### Finding the pressure that gives AlB7N8 (Cm) a chosen lattice parameter b

For AlB7N8 (Cm), the pressure is varied until the lattice parameter b reaches 2.545 Å within 0.001 Å, with each run calculated by PET-OMAD-S+D3(BJ) in UPET. At settings other than 0, 1, 2 and 4 GPa, no runs could be done.

The first run, at 0 GPa, gives 2.555 Å. Up to this point the value was too high. It is known that pressure usually shortens the lattice parameters, so the search moved to 2 GPa and obtained 2.549 Å. From a straight line through the last two runs, the target should be reached near 3.3 GPa. The run at 4 GPa, the nearest available setting, gives 2.545 Å. This is within the tolerance, so the search ended after three runs.

For reference, the runs above are listed in the table below in the order they were performed.

```
pressure (GPa)  b (Å)
0               2.555
2               2.549
4               2.545
```